The task is to find, among 13 crystals of space group P-4m2, one with an elastic constant C11 of 589.4 GPa within 8.0 GPa. Candidates are calculated one after another using PET-OMAD-S in UPET.

For each candidate the volume per atom is known from earlier work, and the values are shown below.

| candidate | volume per atom (Å³) |
|---|---|
| Hg2TeSe | 31.713 |
| Cd2SeS | 26.384 |
| MgCd3Te4 | 34.024 |
| SiGe3 | 21.961 |
| Mg3HgS4 | 23.177 |
| SiSn3 | 30.647 |
| GeC3 | 8.524 |
| SiGe2Sn | 24.635 |
| ZnCdO2 | 13.800 |
| SiPb3 | 35.291 |
| Ni2NF | 9.953 |
| GaInN2 | 13.345 |
| Na2LiInP2 | 20.324 |

To guide the choice, we rely on earlier results for crystals of space group P-4m2: where the volume per atom is larger, the elastic constant C11 is mostly lower. For GaInN2, the first candidate, the calculated elastic constant C11 is 268.1 GPa. Since the value is too low, we try GeC3, whose volume per atom is smaller at 8.524 Å³. The result is 587.4 GPa. This crystal meets the requirement, so no further candidates need to be checked.